A search over thickness of a film with (001) faces for a chosen electron affinity of AgCl (rock salt)

The aim was to find the thickness of a film with (001) faces at which the electron affinity of AgCl (rock salt) reached 4.54 eV, within 0.01 eV. This was done with PBEsol calculations in VASP. Only the settings 5.4, 10.9, 16.3 and 21.8 Å were available for the runs.

Starting at 16.3 Å, the first result was 4.52 eV. The value lay below the target, but one run did not indicate the direction of change. A second run at 10.9 Å gave 4.50 eV. That step moved away from the target, and a run on the other side, at 21.8 Å, gave 4.54 eV. Since this fell within the tolerance, the search stopped after three runs.